The aim here is to find the biaxial strain in the (001) plane at which the volume per atom of Ba2SnPbO6 (P4/mmm) reaches 14.839 Å³, to within 0.020 Å³. This was done with calculations using PBEsol in GPAW. Because the available runs cover just -1, -0.5, 0, +0.5 and +1 %, the question can only be answered to the resolution of these settings.

A first run was made at +1 %, and the result is 15.059 Å³. It is known that stretching a crystal usually gives it more volume. As the result up to this point was too high, this pointed towards +0.5 %, which gave 14.949 Å³. A straight line through the last two runs reaches the target at about 0.00 %. The nearest available setting is 0 %, which gives 14.841 Å³. Since this is within the tolerance, the search stopped at this point, having taken three runs.